A search over crystals of 5 elements for a set band gap

Exercise: which of 10 crystals of 5 elements has a band gap of 0.9 eV, within 0.1 eV? The band gap is calculated with r2SCAN+D3(BJ)-ATM in the unnamed plane-wave code, one candidate at a time. Start with what is known. Earlier calculations give the following volumes per atom for the candidates.

| candidate | volume per atom (Å³) |
|---|---|
| H5SeC9ClO (P-1) | 11.4 |
| Al3GaSb2AsP (Pm) | 24.9 |
| AlGaIn2Sb3As (Cm) | 30.0 |
| Sr2ZnCu2S2O2 (I4/mmm) | 15.5 |
| ZnCuAgSnS4 (I-4) | 21.0 |
| ZrHfTiGeO8 (I-4) | 10.3 |
| ZnH10C10N2F4 (P2_1/c) | 9.5 |
| In8Ge2Sb4SeS (Amm2) | 31.6 |
| As2H2C9S2Cl2 (P-1) | 16.1 |
| Ga2In2BiSbAs2 (Pm) | 29.1 |

To choose, we look at earlier results for crystals of 5 elements. There, a smaller band gap mostly goes with a larger volume per atom.

Start with Ga2In2BiSbAs2. Its band gap is 0.0 eV. This is too low. So we pick a crystal with a smaller volume per atom: ZnCuAgSnS4, with 21.0 Å³. It gives 0.4 eV. Fit a straight line to the last two results. The target then lies at a volume per atom of roughly 10.9 Å³. So we take H5SeC9ClO, whose volume per atom is 11.4 Å³. It gives 1.3 eV. Draw a straight line through the last two points. It meets the target near a volume per atom of 15.7 Å³. The closest remaining candidate is Sr2ZnCu2S2O2 (15.5 Å³). The result is 1.3 eV. This is too high. So we pick a crystal with a larger volume per atom: As2H2C9S2Cl2, with 16.1 Å³. It gives 0.9 eV. The search ends here, since this crystal is the one we looked for.